The task is to pick, from 11 crystals that contain yttrium, a crystal with a volume per atom of 11.110 Å³ within 0.600 Å³. We calculate the volume per atom with PBE in CP2K, one candidate at a time. The mean atomic mass of each candidate is already known and is listed below.

```
candidate  structure  mean atomic mass (u)
YB2           P6/mmm                  36.8
Y2GaSn2As       Amm2                  93.3
LaYAl2O6       I-42m                  37.8
YSc2Al3N6       C2/m                  28.7
YNbO4          I-4m2                  41.0
YNbPb2O6       Fm-3m                  69.2
YSc2AlO6      P4/mmm                  30.2
YBr3       ReO3 type                  82.2
YAlGe         I4_1md                  62.8
Y4Sb2O        I4/mmm                  87.9
YTlS2           R-3m                  89.4
```

The choice is guided by a trend seen in earlier results for crystals that contain yttrium: a higher mean atomic mass mostly comes with a larger volume per atom.

1. The first candidate is Y4Sb2O, and its volume per atom comes out as 24.611 Å³.
2. The value lies above the target, so the next candidate should have a lower mean atomic mass. We choose YAlGe (62.8 u) and obtain 21.169 Å³.
3. The result is too high. Following the rule of thumb, we pick YB2, which has a lower mean atomic mass of 36.8 u, and obtain 12.144 Å³.
4. Following a straight line through the previous two results leads to a mean atomic mass of about 33.8 u, so the next candidate is YSc2AlO6, at 30.2 u. It gives 13.082 Å³.
5. Here the rule of thumb fails: YSc2AlO6 lies further from the target, which shows that the mean atomic mass is not the only factor. Being above the target, this points to a lower mean atomic mass, so we try YSc2Al3N6 at 28.7 u. It yields 10.982 Å³.

This is the crystal that was sought, so the search ends here.